It is to be determined at which biaxial strain in the (110) plane the in-plane stress of TlCl (rock salt) reaches -0.3 GPa, within 0.1 GPa. This is answered by calculations with AM05 in ABINIT 10.8.3. Runs are possible at the following settings only: -2, -1, +1 and +2 %.

A first calculation at +1 % yields 0.3 GPa. The next setting is -1 %, since the value so far is too high and more stretching needs more tensile stress. The run with -1 % returns -0.3 GPa. This is within the tolerance around the target of -0.3 GPa, and the search is ended after two runs.